At what share of C replaced by Si does Nb2CO (Imm2) reach a volume per atom of 12.76 Å³, within 0.10 Å³? I addressed this with a series of PBEsol calculations in the unnamed code. Calculations can be carried out only at the following settings: 0, 33.3, 66.7 and 100 %.

The initial calculation at 0 % resulted in 11.05 Å³.
My first run, at an end of the range of settings, fell short of the target. With every remaining setting on one side of it, I continued with 33.3 % and obtained 11.94 Å³.
A straight line through the last two runs reaches the target at about 64 %. The nearest available setting is 66.7 %, which gave 12.74 Å³.
This is close enough to 12.76 Å³ to fall within the tolerance, so no further runs were needed.

All runs described above are collected below in the order in which they were made.

```
share replaced (%)	volume per atom (Å³)
0	11.05
33.3	11.94
66.7	12.74
```